### Which of the crystals of space group Imm2 that contain phosphorus has the minimum direct gap I need

I looked for a crystal among 11 crystals of space group Imm2 that contain phosphorus with a minimum direct gap of 0.70 eV, give or take 0.06 eV. Each candidate was calculated in turn with LDA in SIESTA 5.4.2. The volume per atom of each candidate is already known from earlier calculations, and I list it in the table below.

```
candidate    volume per atom (Å³)
AlGa2P3                     20.02
Ga2BAs2P                    18.23
Al4GaP5                     20.13
Al2In3Sb3P2                 28.13
GaB3P2N2                    13.78
Ga2InAs2P                   23.24
Al3AsP2                     20.93
In3AsP2                     25.86
Ga2InAsP2                   22.27
AlGa2AsP2                   20.75
AlGaInP3                    21.65
```

Among crystals of space group Imm2 that contain phosphorus, a larger volume per atom has mostly gone with a smaller minimum direct gap in earlier results, so I let that guide which candidate to try.

I started with AlGa2P3, which gives 1.88 eV. That is too high, so next is a crystal with a larger volume per atom: In3AsP2, with 25.86 Å³. It gives 0.35 eV. The linear estimate from the last two points gives a volume per atom of about 24.52 Å³. Of the remaining crystals, Ga2InAs2P comes closest at 23.24 Å³, with 0.30 eV. Ga2InAs2P broke the rule of thumb, moving away from the target, so volume per atom is only a rough guide. The search continued. To bring the value up I chose Al3AsP2, with a smaller volume per atom (20.93 Å³). It gives 1.46 eV. Linear estimate: volume per atom of about 22.44 Å³. Nearest candidate left: Ga2InAsP2 (22.27 Å³), result 0.71 eV. This crystal is the match, and the search is finished after five runs.